For SiSn (P-6m2), the share of Sn replaced by C is to be found at which the volume per atom comes to 10.792 Å³ ± 0.700 Å³. Each setting is calculated with PBEsol in VASP. Calculations are available only at the following settings: 0, 33.3, 66.7, 83.3 and 100 %.

Starting at 66.7 %, the result is 14.483 Å³. A second run at 100 % is needed, as the value is too high and one point alone cannot show which way to go. It yields 10.914 Å³. With this the target of 10.792 Å³ is met within the tolerance, and the search is complete.